# Solving for biaxial strain in the (0001) plane: the minimum direct gap of Al2AsP (P3m1)

For Al2AsP (P3m1), we search for the biaxial strain in the (0001) plane at which the minimum direct gap equals 1.13 eV within 0.03 eV. All runs use LDA in Elk 10.4.9. We take the crystal structures from an earlier relaxation with PBE. Runs are possible at 0, +1.2, +2.4 and +3.6 %, and at no other setting.

The first run, at 0 %, gives 1.73 eV. We start at the end of the available settings, and the value comes out too high. The remaining settings all lie on one side, so we take +2.4 % next and find 1.38 eV. The linear estimate from the last two runs points to about +4.1 %. We run at +3.6 %, the closest available setting, and obtain 1.11 eV. We accept this result, since it falls within the tolerance around the target 1.13 eV. The search ends after three runs.